## Search for a transverse speed of sound target among crystals of space group P-4m2

The task is to find, among 12 crystals of space group P-4m2, one with a transverse speed of sound within 0.060 km/s of 2.558 km/s. Each candidate requires a separate SevenNet-0 calculation in SevenNet.

For every candidate the mean atomic mass is available in advance:

```
candidate   mean atomic mass (u)
Nb6CoRh                    89.91
Ga2SbP                     73.05
MnFeCo3Ni3                 57.96
TaCo3Ru3Mo                 94.61
Al2SbP                     51.67
InBN2                      38.41
Re2WMo5                   129.50
In2SbP                     95.59
GaInP2                     61.62
Ga2SbAs                    84.03
Nb5VNi2                    79.11
MgZnO2                     30.42
```

The choice is guided by earlier results for crystals of space group P-4m2, in which a higher mean atomic mass was mostly accompanied by a lower transverse speed of sound.

Starting with MgZnO2, the calculated transverse speed of sound is 3.225 km/s.

The result exceeds the target. The next candidate has a higher mean atomic mass: GaInP2 (61.62 u), giving 2.538 km/s.

With this result the crystal matches the target of 2.558 km/s within the tolerance, and the search stops.